At which pressure does the mean nearest-neighbour distance of TiVMoN3 (P3m1) reach 2.0686 Å, within 0.0007 Å? We answer this with calculations using PET-OMAD-S in UPET 0.3.1. Runs are available at 0, 1.5, 3, 4.5 and 6 GPa and at no other settings.

Starting at 3 GPa, the calculation returns 2.0617 Å. The value so far is too low. We know that pressure usually brings the atoms closer together, so the next setting to try is 1.5 GPa. It gives 2.0651 Å. The straight line through our last two points crosses the target near 0.0 GPa. Running at 0 GPa, the closest setting, gives 2.0686 Å. That is within the tolerance, and no further runs are needed.